Target: effective hole mass of 0.83 mₑ (tolerance 0.01 mₑ). Candidates: 10 crystals that contain molybdenum. Method: optB86b-vdW, VASP, one candidate per run. Before the property calculations, each structure was relaxed with PBE+D3(BJ). For each candidate, the band gap from earlier calculations is listed below.

| candidate | band gap (eV) |
|---|---|
| WMo3S8 (Imm2) | 0.772 |
| WMo2Se3S3 (Cm) | 0.750 |
| Mo2TeS3 (Pmn2_1) | 0.584 |
| WMoSeS3 (Pm) | 0.774 |
| MoS2 (R3m) | 0.747 |
| Mo2Se3S (P2_1/m) | 0.668 |
| WMo3Se2S6 (Pm) | 0.739 |
| MoSeS (R3m) | 0.668 |
| MoSeS (C2/m) | 0.728 |
| MoTeSe (P6_3mc) | 0.541 |

Trend used for selection, valid for crystals that contain molybdenum: a larger band gap usually goes with a smaller effective hole mass, according to earlier results. For WMo3S8, the first candidate, the calculation gives 0.70 mₑ. This is too low, so a crystal with a smaller band gap is next: Mo2Se3S, with 0.668 eV. It gives 0.92 mₑ. Fitting a straight line to the last two points gives a band gap of about 0.711 eV. MoSeS (C2/m), at 0.728 eV, is the nearest match left. It yields 0.83 mₑ. This crystal fits the search, which ends after three runs.